The task is to find, among 13 crystals of space group P-3m1, a crystal with a longitudinal speed of sound of 5.219 km/s, to within 0.100 km/s, calculating one candidate at a time with MACE-MPA-0 in MACE 0.3.16. Here is the mean atomic mass for each candidate, known before we start:

```
candidate  mean atomic mass (u)
Hf2TiC2N                  73.81
MnFe5                     55.69
HfMo2N3                   68.74
Mg2GeO4                   26.46
TiTa2SiC2                 76.98
TaMnP2                    74.46
VWN2                      65.70
NbMnP2                    52.45
Ta2Co3Si4                 72.34
CoCuPd                    76.30
Zr4Nb2CN5                 52.73
HfTi2C3                   51.71
VMnP2                     41.96
```

What guides the choice is a trend in earlier results for crystals of space group P-3m1: where the mean atomic mass is higher, the longitudinal speed of sound is mostly lower.

Our first pick is VMnP2. It comes out at 7.236 km/s. We're above the target, so we pick HfMo2N3, whose mean atomic mass of 68.74 u is higher. That gives 6.844 km/s. The result is too high, so a crystal with a higher mean atomic mass comes next: TiTa2SiC2, with a mean atomic mass of 76.98 u. It gives 5.156 km/s. So this is the crystal we were looking for.